The objective was a volume per atom of 21.017 Å³ (tolerance 0.050 Å³) for SiGe (P-6m2), adjusted through the biaxial strain in the (10-10) plane. Runs were done in LAMMPS 22 Jul 2025 with Tersoff. No runs could be made outside the settings -1.5, -0.75, 0, +0.75 and +1.5 %.

At 0 %, the initial run yielded 21.277 Å³. Because stretching a crystal usually gives it more volume, and because the value so far was too high, the search continued with -1.5 %. This run gave 20.818 Å³.

The last two runs, joined by a straight line, indicated about -0.85 %. At -0.75 %, the closest available, the result was 21.046 Å³. The result met the target of 21.017 Å³ within the tolerance, so no further runs were made.